In this exercise we ask at which biaxial strain in the (111) plane the mean nearest-neighbour distance of Y2Ti2O7 (Fd-3m) reaches 2.0215 Å, within 0.0006 Å. We answer the question with r2SCAN calculations in the unnamed plane-wave code. Keep in mind that runs are available only at -1.6, -0.8, 0, +0.8 and +1.6 %, so the answer has to be one of these values.

As a starting point we take −1.6 %, and the result is 2.0024 Å.

Since the value is too low and stretching a crystal usually moves its atoms apart, there is no need to test settings on the other side. The next run, at −0.8 %, produces 2.0108 Å.

The linear estimate based on the last two runs is about +0.22 %. Since 0 % is the nearest setting we have, we run there and find 2.0195 Å.

The last step went in the right direction but not far enough, so we go on to +1.6 %, which gives 2.0230 Å.

If we draw a straight line through the two most recent results, it meets the target near +0.91 %. We therefore run at +0.8 %, the closest setting we can use, and get 2.0211 Å.

This result is within the tolerance, which completes the search.